The question here: at what biaxial strain in the (001) plane does the strain normal to the plane of RuO2 (rutile) reach -1.250 %, within 0.200 %? We answer it with PET-MAD-S 1.6 calculations in UPET 0.3.1. In this set of calculations, runs are possible at -2.4, -1.2, +1.2 and +2.4 % and nowhere in between.

At +1.2 %, the first result is -0.797 %.

We are too high at the moment. Recall that a crystal that is stretched in a plane usually gets thinner across it. Following that, we try +2.4 % next, which gives -1.632 %. No setting works here. The settings +1.2 % and +2.4 % are neighbours, and the target -1.250 % falls between their results without either being close enough. The best we can do is +2.4 %, at -1.632 %. Interpolating linearly, the target would be hit at about +1.9 %.